The question addressed here is what share of Ag replaced by Ni gives In2Ag (I4/mcm) a density of states near the Fermi level of 0.423 states/eV per atom, within 0.006 states/eV per atom. It is answered by a sequence of LDA calculations in SIESTA 5.4.2. The structural parameters on which these values rest were obtained in an earlier relaxation with PBE. Calculations are available only at the following settings: 0, 25, 50, 75 and 100 %.

The first run, at 75 %, gives 0.508 states/eV per atom.

The value is too high, and one run alone does not indicate how the setting should change. A second calculation at 50 % yields 0.488 states/eV per atom.

The change went the right way but fell short of the target. The setting is therefore moved further, to 25 %, where the result is 0.420 states/eV per atom.

This is close enough to the target of 0.423 states/eV per atom to satisfy the tolerance. The search therefore ends, having required three runs.

An interpolation between the calculated points places the exact value of 0.423 states/eV per atom at roughly 26.1 %.